Screening crystals that contain niobium for a target density

Among 10 crystals that contain niobium, which one has a density equal to 4.7 g/cm³, to within 0.2 g/cm³? We answer this by calculating the density of candidates in turn, using PBE in VASP 6.6.1. Each candidate's mean atomic mass is available in advance, and the values are set out below.

| candidate | mean atomic mass (u) |
|---|---|
| NbWSb2 (P-6m2) | 130.1 |
| Zr2NbGeO8 (P-4m2) | 39.7 |
| TiNbC2 (P4/nmm) | 41.2 |
| Nb3W3C2N4 (Cm) | 75.9 |
| Nb5Ga13 (Cmmm) | 76.2 |
| Na2TaNbN4 (C2/m) | 47.0 |
| TiNbAlRu (F-43m) | 67.2 |
| Na4NbSbAs4 (I222) | 60.6 |
| NbRuMo2O10 (P4mm) | 39.0 |
| TaNbSi2 (Cmmm) | 82.5 |

Earlier results for crystals that contain niobium show that those with a higher mean atomic mass mostly have a higher density. We use this to guide the choice. Starting with TaNbSi2, the calculation gives 8.6 g/cm³. To bring the value down, we move to Zr2NbGeO8, whose mean atomic mass of 39.7 u is lower. Its result is 5.8 g/cm³. Since the value is too high, we choose NbRuMo2O10, with a lower mean atomic mass of 39.0 u, and obtain 4.7 g/cm³. This is the crystal that meets the target of 4.7 g/cm³, and we stop after three runs.